The target is a density of 3.859 g/cm³, within 0.300 g/cm³. There are 10 crystals of space group I4/mmm to choose from. Candidates are calculated one by one, using PBEsol in VASP.

No calculation is needed for the mean atomic mass. It is known for every candidate, as listed.

| candidate | mean atomic mass (u) |
|---|---|
| In3Sn | 115.8 |
| Sm2SbO2 | 90.9 |
| Rb3MnF6 | 42.5 |
| BaRu2P2 | 80.3 |
| TiNb2N3 | 45.9 |
| AlCo3Pb2 | 103.0 |
| Hf3Pt4 | 188.0 |
| Fe4Pt | 83.7 |
| Mg8Se5S3 | 42.8 |
| La3Hg | 154.3 |

Among crystals of space group I4/mmm, a higher mean atomic mass mostly goes with a higher density. Earlier results show this. We use it to pick the next candidate.

The search begins with In3Sn. The density is 7.433 g/cm³.

Too high. The next candidate needs a lower mean atomic mass. That is BaRu2P2, at 80.3 u. Its result is 6.929 g/cm³.

The result is above the target. A crystal with a lower mean atomic mass is needed. TiNb2N3 has a mean atomic mass of 45.9 u, and it gives 7.534 g/cm³.

Against the rule of thumb, TiNb2N3 moved the result away from the target. The mean atomic mass is not the only factor. The search continues. To bring the value down toward the target, we move to a lower mean atomic mass with Rb3MnF6, whose mean atomic mass is 42.5 u. Its result is 3.781 g/cm³.

The search ends here. This crystal is the one sought.